## Dependence of the minimum direct gap of Zn2Cd2SeS3 (R3m) on thickness of a film with (11-20) faces

The question addressed is at which thickness of a film with (11-20) faces the minimum direct gap of Zn2Cd2SeS3 (R3m) comes to 2.30 eV, within 0.02 eV. It is answered with r2SCAN+D4 calculations in the unnamed plane-wave code. Only the settings 4, 6, 8 and 10 Å are available for runs.

The first run, at 10 Å, gives 2.14 eV. 8 Å was chosen next and gave 2.25 eV. It was selected because the first run, made at an extreme setting, gave a value that was too low, which leaves only the settings on one side. The last step went the right way but not far enough, so 4 Å, further on, is run next. It gives 2.66 eV. A run at 6 Å follows, as the target lies between the results at 4 Å and 8 Å. The value obtained is 2.29 eV. The tolerance is met, and the search is concluded after four runs.